Finding a crystal with the right heat capacity at 300 K among crystals of space group R3m

Which of these 10 crystals of space group R3m has a heat capacity at 300 K of 25.0 J/(K·mol of atoms), give or take 0.2 J/(K·mol of atoms)? We go through them one by one, computing the heat capacity at 300 K with PBEsol in VASP. From earlier calculations we already know the volume per atom of each candidate, which is listed here:

```
candidate  volume per atom (Å³)
ZnCdSe2                   25.24
Ga4SbAs2P                 23.43
ScAlN2                    12.35
CdHgS2                    25.16
GaBP2                     15.62
K4CdAsP                   36.31
Al3BAs4                   20.64
MgSe                      26.15
AlBAs2                    18.18
GaInP2                    22.71
```

For crystals of space group R3m, earlier results show that the volume per atom and the heat capacity at 300 K mostly rise together, with a larger volume per atom going along with a higher heat capacity at 300 K, and that guides the search.

The first calculation is for ZnCdSe2, and the result is 24.0 J/(K·mol of atoms).

Since that is too low, MgSe, with a larger volume per atom of 26.15 Å³, is next. Result: 23.1 J/(K·mol of atoms).

That went the wrong way: MgSe takes us further from the target, which shows the volume per atom alone doesn't decide it. We keep going. We're below the target, so we pick K4CdAsP, whose volume per atom of 36.31 Å³ is larger. That gives 24.9 J/(K·mol of atoms).

This is the one we wanted, and the search ends after three runs.